The question is which of 15 films with (0001) faces has an ionisation energy equal to 4.7 eV to within 0.2 eV. Candidates are calculated one after another with HSE06, using VASP 6.6.1. Structures used in these calculations had been relaxed with PBE. Earlier calculations give the following values of band gap for the candidates.

```
candidate      crystal structure                               film  band gap (eV)
Ge3Br(0001)                    –  10 Å, H-capped, Br at the surface            0.6
Sn3N4(0001)               P6_3/m                              3.5 Å            2.2
AlP(0001)                   R-3m                              6.6 Å            3.0
Y2O3(0001)                  R-3c                              5.1 Å            3.1
GeO2(0001)                P3_221                              5.8 Å            3.5
In2S3(0001)                 R-3c                             11.9 Å            1.7
Li3Bi(0001)             P6_3/mmc                              8.5 Å            1.4
B6P(0001)                   R-3m                              7.9 Å            2.2
Cu3AgO2(0001)               R-3m                              9.2 Å            2.1
Al2O3(0001)                 R-3c                              4.4 Å            4.8
Ge(0001)                P6_3/mmc                   10.0 Å, H-capped            0.8
Te(0001)                  P3_121                              6.0 Å            0.7
MgO(0001)               P6_3/mmc                             10.6 Å            4.8
Rh2O3(0001)                 R-3c                              7.0 Å            1.7
SiO2(0001)                P3_221                              5.5 Å            5.1
```

Among films with (0001) faces, a larger band gap has mostly gone with a higher ionisation energy in earlier results. The next candidate is chosen on this basis. The first candidate is B6P(0001). Its ionisation energy is 6.1 eV. The value is too high. Ge(0001), with its smaller band gap of 0.8 eV, is calculated next and yields 4.7 eV. Ge(0001) meets the target with 4.7 eV. The search required two runs.